Which of 8 films that contain platinum has a density of states near the Fermi level of 0.340 states/eV per atom, within 0.020 states/eV per atom? The density of states near the Fermi level is calculated with optB88-vdW in CP2K 2026.2, one candidate at a time. The mean nearest-neighbour distance of each candidate is known from earlier calculations. The values are listed below.

| candidate | crystal structure | film | mean nearest-neighbour distance (Å) |
|---|---|---|---|
| PtW(101) | P4/mmm | 11.4 Å | 2.71 |
| Pt2IrRuSi4(100) | – | 7 Å, Ru at the surface | 2.37 |
| Pd2Pt(110) | – | 8 Å, Pt at the surface | 2.71 |
| Al2CuAgPt(001) | – | 9 Å, Pt at the surface | 2.51 |
| Ni5Pd5Pt2Si5Ge3(100) | – | 8 Å, Pt at the surface | 2.35 |
| PtIrSi2(100) | – | 7 Å, Ir at the surface | 2.37 |
| Ni3PtSi4(001) | – | 11 Å, Pt at the surface | 2.30 |
| NiPt2IrSi4(100) | – | 7 Å, Ni at the surface | 2.34 |

The choice follows a trend seen in earlier results for films that contain platinum. Those with a larger mean nearest-neighbour distance mostly have a higher density of states near the Fermi level. NiPt2IrSi4(100) is calculated first. It gives 0.431 states/eV per atom. Since the result is too high, Ni3PtSi4(001) comes next. Its mean nearest-neighbour distance of 2.30 Å is smaller. The calculation gives 0.353 states/eV per atom. This is the crystal that was sought.